The aim is to identify, among 12 crystals of space group P-4m2 that contain nitrogen, one with a lattice parameter a of 3.8978 Å (within 0.0200 Å), calculating candidates one after another with TPSS in VASP. Each candidate's mean atomic mass, known before the search, is shown below.

| candidate | mean atomic mass (u) |
|---|---|
| AlInSbN | 69.39 |
| ScInN2 | 46.95 |
| In2AsN | 79.64 |
| HfMoN2F2 | 56.74 |
| AlBN2 | 16.45 |
| GaInN2 | 53.14 |
| HfTiN2F2 | 48.73 |
| KYMgN2 | 36.06 |
| In2SbN | 91.35 |
| ZrHfN2F2 | 55.95 |
| YGaN2 | 46.66 |
| HfSnN2F2 | 60.53 |

The choice of candidates was guided by earlier results for crystals of space group P-4m2 that contain nitrogen, in which those with a higher mean atomic mass mostly show a larger lattice parameter a.

1. The search opens with YGaN2, whose lattice parameter a comes out at 3.4946 Å.
2. Below target. Next is AlInSbN, chosen for its higher mean atomic mass (69.39 u), with the result 3.6400 Å.
3. Since the value is below the target, the next choice is In2AsN, whose mean atomic mass is higher at 79.64 u. The result is 3.9486 Å.

Based on the results so far and the rule guiding the search, the sought crystal should have a mean atomic mass between 69.39 u and 79.64 u. None of the untried candidates falls in this interval, so the search ended without a match after three runs. The closest result was that of In2AsN, at 3.9486 Å.